### LuNbO4 (P-4m2): pressure required for a given effective hole mass

The pressure is sought at which the effective hole mass of LuNbO4 (P-4m2) comes to 1.517 mₑ, within 0.007 mₑ. The effective hole mass is calculated with PBEsol in GPAW 26.7.0. Structures: relaxed with PBE before these calculations. Runs can be made only at 0, 5, 10, 15 and 20 GPa.

Starting at 20 GPa: 1.432 mₑ.

The starting setting was at one end of the range, and it fell short. Hence only settings on the opposite side are left, and 10 GPa is tried next, giving 1.471 mₑ.

By a straight line through the last two points, the target lies at about -1.8 GPa. Next run at 0 GPa, the nearest possible setting, gives 1.574 mₑ.

A straight line through the last two runs reaches the target at about 5.5 GPa. The nearest available setting is 5 GPa, which gives 1.513 mₑ.

This is close enough to the target, and the search ends here after four runs.